The task: among 10 crystals of space group P422, find one with a lattice parameter c of 4.962 Å, within 0.050 Å. Each candidate is calculated in turn with MACE-MPA-0 in MACE. For every candidate, the mean atomic mass is known in advance:

```
candidate   mean atomic mass (u)
TaNbSe8                       91
HfTi2MoO8                     42
Mn2In8CuAu                   107
ZrHfTi2S8                     52
ZrHfTi2O8                     41
Nb8FeCoSi2                    76
HfWSe8                        99
Mn2In8NiCu                    96
HfNbGe2O8                     45
Mn2In8CuAg                   100
```

We can use a trend here. Earlier results for crystals of space group P422 show that the lattice parameter c is mostly larger where the mean atomic mass is higher. This points to the next candidate. We start with Mn2In8NiCu. The result is 5.612 Å. Too high. We move to a lower mean atomic mass and pick Nb8FeCoSi2 (76 u). The result is 5.111 Å. Above target, so the search turns to a lower mean atomic mass. ZrHfTi2S8 has 52 u and gives 6.012 Å. This goes against the rule of thumb. ZrHfTi2S8 moved the result away from the target. Other factors matter besides mean atomic mass. The search continues. To bring the result down, we pick a crystal with a lower mean atomic mass, namely ZrHfTi2O8 (41 u), and obtain 4.926 Å. That is close enough to 4.962 Å. The search ends after four runs.